Calculations with LDA, run in VASP 6.6.1, are used to locate the biaxial strain in the (001) plane at which the density of Hf2SiSnO8 (I-4m2) comes to 7.387 g/cm³, with a tolerance of 0.020 g/cm³. Calculations are available at 0, +1, +2 and +3 % and at no other settings.

Starting at 0 % gives a value of 7.547 g/cm³.

With the current result too high, the next step follows from the fact that stretching a crystal usually lowers its density. That step is +2 %, and its value is 7.343 g/cm³.

The runs at 0 % and +2 % fall on either side of the target. Accordingly, the next run is placed at +1 %, and it yields 7.444 g/cm³.

The neighbouring settings +1 % and +2 % bracket the target of 7.387 g/cm³, yet neither result lies within the tolerance. The closer of the two is +2 %, with 7.343 g/cm³. A straight line between the two results reaches the target at about +1.6 %.

The complete sequence of runs, as carried out, is summarised in the following table.

```
strain (%)  density (g/cm³)
0                     7.547
2                     7.343
1                     7.444
```